Aim: find which of 10 crystals of space group P4/mmm reaches a degree of spin polarisation near the Fermi level of 95 %, give or take 3 %. Method PBE+U, program VASP, one crystal at a time. Before these calculations I had relaxed all crystal structures with PBE.

The mean atomic mass of each candidate, known before the search:

```
candidate   mean atomic mass (u)
Sr2NbVO6                   41.51
Ba2MnCoO6                  48.45
La2VFeO6                   48.06
La2VMnO6                   47.97
La2VRuO6                   52.58
La2AlFeS6                  55.30
La2AlFeSe6                 83.45
La2AlRuO6                  50.19
La2VCrO6                   47.68
Ba2MnCrO6                  47.76
```

In earlier results for crystals of space group P4/mmm, mean atomic masses and degrees of spin polarisation near the Fermi level mostly move in opposite directions, a higher mean atomic mass with a lower degree of spin polarisation near the Fermi level. That guides which candidate I try.

For La2AlFeS6, the first candidate, the degree of spin polarisation near the Fermi level is 35 %. Since the value is too low, I pick Sr2NbVO6, whose mean atomic mass is lower at 41.51 u. Result: 94 %. This is the crystal sought. Search finished after two runs.